Problem: which of 14 crystals of three elements has an effective electron mass of 0.38 mₑ within 0.02 mₑ? The effective electron mass is calculated one candidate at a time with PBE in VASP 6.6.1. The minimum direct gap of each candidate is known from earlier calculations and is listed below.

<table>
<tr><th>candidate</th><th>structure</th><th>minimum direct gap (eV)</th></tr>
<tr><td>Al5GaSb6</td><td>P3m1</td><td>0.57</td></tr>
<tr><td>Na3Ag2Cl5</td><td>R-3m</td><td>2.65</td></tr>
<tr><td>Rb2TeCl6</td><td>Fm-3m</td><td>2.83</td></tr>
<tr><td>MgZnF4</td><td>Cmmm</td><td>4.83</td></tr>
<tr><td>CsSrI3</td><td>P1</td><td>3.87</td></tr>
<tr><td>Rb2PtC2</td><td>P-3m1</td><td>1.08</td></tr>
<tr><td>Ca2Zn5O7</td><td>R3m</td><td>1.07</td></tr>
<tr><td>Cd2SeS</td><td>Pmn2_1</td><td>0.66</td></tr>
<tr><td>K2AgBi</td><td>Cmcm</td><td>0.93</td></tr>
<tr><td>Mg2In2O5</td><td>P6_3/mmc</td><td>1.62</td></tr>
<tr><td>Sr2I2O</td><td>Cmmm</td><td>2.68</td></tr>
<tr><td>Ba2MgCl6</td><td>P-3m1</td><td>4.26</td></tr>
<tr><td>CaSnO3</td><td>cubic perovskite</td><td>2.33</td></tr>
<tr><td>HfGe5N8</td><td>I-4</td><td>1.25</td></tr>
</table>

Earlier results for crystals of three elements show that those with a larger minimum direct gap mostly have a larger effective electron mass. This guides the choice of the next candidate. The first candidate is Rb2TeCl6, with an effective electron mass of 0.67 mₑ. The result exceeds the target. The next candidate has a smaller minimum direct gap: Cd2SeS (0.66 eV), giving 0.08 mₑ. A straight line through the last two results puts the target at a minimum direct gap of about 1.76 eV. Of the crystals left, Mg2In2O5 comes nearest, with 1.62 eV, and gives 0.24 mₑ. From a straight line through the two latest results, the minimum direct gap sought is about 2.46 eV, so CaSnO3, whose minimum direct gap of 2.33 eV is nearest among those remaining, is calculated next. It gives 0.20 mₑ. The result for CaSnO3 does not follow the rule of thumb and moves away from the target. The minimum direct gap alone does not govern the outcome. The search continues. Since the value lies below the target, Sr2I2O is chosen for its larger minimum direct gap of 2.68 eV. It yields 0.65 mₑ. A linear estimate gives about 2.47 eV for the minimum direct gap required. Among the candidates not yet calculated, Na3Ag2Cl5 is closest at 2.65 eV. Its result is 0.39 mₑ. The tolerance is met, and this crystal is the one looked for. The search took six runs.